## Picking one of the films that contain tin by its ionisation energy

The target is an ionisation energy of 7.7 eV, with a tolerance of 0.2 eV. There are 12 films that contain tin to choose from. We calculate them one at a time, with PBE in CP2K 2026.2. Here is a table of the band gap for all candidates. The values come from earlier calculations.

```
candidate          crystal structure             film  band gap (eV)
Si2Sn(11-20)                   P-3m1  8.3 Å, H-capped            1.3
Si2Ge2SnC(010)                    Cm            3.7 Å            0.7
SnSiO4(110)                 I4_1/amd            9.3 Å            1.7
SiGe2Sn(11-20)                  P3m1  8.3 Å, H-capped            1.3
Ge3Sn(11-20)                     R3m  4.2 Å, H-capped            1.6
SnPbTeS(11-20)                   R3m            8.8 Å            1.0
Cs2SnI6(111)                   Fm-3m           20.9 Å            0.3
SiGe2Sn3(11-20)                 P3m1  6.4 Å, H-capped            1.0
CaZrCu2Sn2(11-20)                R3m            4.5 Å            0.2
SnS2(110)                      I-42d            8.7 Å            1.6
Ba2Sn(010)                      Pnma           11.4 Å            0.2
HfSnO4(100)                  P-42_1m            7.3 Å            2.3
```

For films that contain tin, a larger band gap mostly goes with a higher ionisation energy. Earlier results show this. It helps us pick the next candidate.

First we calculate CaZrCu2Sn2(11-20). The result is 3.7 eV.

The value lies below the target. The next candidate should have a larger band gap. SnSiO4(110) has 1.7 eV, and it gives 7.8 eV.

This crystal is the one we wanted. The search ends after two runs.